Problem: from 8 crystals of space group Imma that contain oxygen, find a crystal with a band gap of 3.8 eV (tolerance 0.2 eV). The band gap is computed with LDA in SIESTA 5.4.2 for one candidate at a time. Structural relaxation preceded the calculations and was done with PBEsol. The following table gives the known mean atomic mass of every candidate.

| candidate | mean atomic mass (u) |
|---|---|
| LiTiCrO4 | 24 |
| MgCoGeO4 | 31 |
| MgAl2O4 | 20 |
| MgAlGaO4 | 26 |
| SiO2 | 20 |
| CsNbWO6 | 56 |
| MgScGaO4 | 29 |
| MgGaInO4 | 39 |

For crystals of space group Imma that contain oxygen, earlier results suggest that a higher mean atomic mass usually comes with a smaller band gap, so the choice follows that trend.

We start with MgScGaO4, which gives 3.3 eV. This is too low, so a crystal with a lower mean atomic mass is taken next: MgAlGaO4, with 26 u. It gives 3.9 eV. This matches the target of 3.8 eV within the tolerance. The crystal sought has been found.